Calculations with HSE06 in VASP 6.6.1 determine the band gap of 10 crystals that contain cadmium, one at a time, until one comes to 3.4 eV, within 0.1 eV. Before these calculations, all structures had been relaxed with PBEsol.

For each candidate, the mean atomic mass is known in advance:

| candidate | structure | mean atomic mass (u) |
|---|---|---|
| Zn3CdSe4 | P3m1 | 78 |
| ZnCdHgTe3 | Imm2 | 127 |
| CdCu4HgSn2Te8 | Amm2 | 114 |
| CdCu2PbTe4 | I-42m | 120 |
| Cd4TeSe3 | Pmm2 | 102 |
| V2CdO6 | C2/m | 34 |
| ZnCdTe2 | Cm | 108 |
| Zn2Cd2Te3Se | C2 | 102 |
| TiCdAsP | R3m | 67 |
| CdPbS2 | P3m1 | 96 |

Earlier data on crystals that contain cadmium show that the band gap is mostly smaller where the mean atomic mass is higher. This holds for crystals that contain cadmium and directs the search.

1. The search starts with ZnCdHgTe3, which gives 1.1 eV.
2. With the value too low, the next candidate is Zn3CdSe4, with a lower mean atomic mass (78 u). It yields 2.0 eV.
3. Too low, so the search moves to a lower mean atomic mass. V2CdO6, with 34 u, gives 3.5 eV.

The search ends with this crystal, which meets the target of 3.4 eV after three runs.